Sought is the one among 14 crystals that contain selenium whose band gap equals 3.1 eV within 0.1 eV. Each candidate is calculated in turn with HSE06 using VASP. Before these calculations, all structures had been relaxed with r2SCAN. The mean atomic mass, already known, is listed for each candidate below.

```
candidate     structure  mean atomic mass (u)
CdHg2SeS2        Cmc2_1                109.45
Li2MoGeSe6          R-3                 65.63
Ag2HgSnSe2S2       Amm2                 94.64
Hg4TeSe3           P3m1                145.86
ZnBeTeSe           Pmm2                 70.24
ZnWSe4             Pnc2                 94.18
MgPbSeS            Pmm2                 85.63
MgZn2SeS2         I-4m2                 49.69
Cd8Se5S3           C2/m                 86.89
AlAgSiTe2Se2         C2                 82.30
WSe3             P6/mmm                105.19
GaAgSiSe4           I-4                 74.51
Mg2CdSe2S          Imm2                 58.50
Cd2TeSe          P4/nmm                107.85
```

Guiding the choice is a trend seen in earlier results for crystals that contain selenium: a higher mean atomic mass mostly goes with a smaller band gap.

First comes Hg4TeSe3, whose band gap comes out as 0.0 eV. Since the result is too low, the next candidate has a lower mean atomic mass. MgPbSeS, with 85.63 u, gives 1.3 eV. For MgZn2SeS2, chosen for its lower mean atomic mass of 49.69 u after a result that was too low, the calculation gives 3.2 eV. This is the crystal that was looked for, and the search ends here.